This search aimed to find the thickness of a film with (001) faces that brings the mean nearest-neighbour distance of Au (fcc) to 2.8605 Å, within 0.0003 Å. All runs used PBEsol in VASP 6.6.1. Runs were only possible at 6.1, 8.2, 10.2 and 12.2 Å.

At 6.1 Å, the first calculation gave 2.8597 Å.

After the first run at the end of the range gave too low a value, the only settings left were on one side of it. We ran 8.2 Å next. The result was 2.8605 Å. The search ended at 8.2 Å, where the value of 2.8605 Å met the target.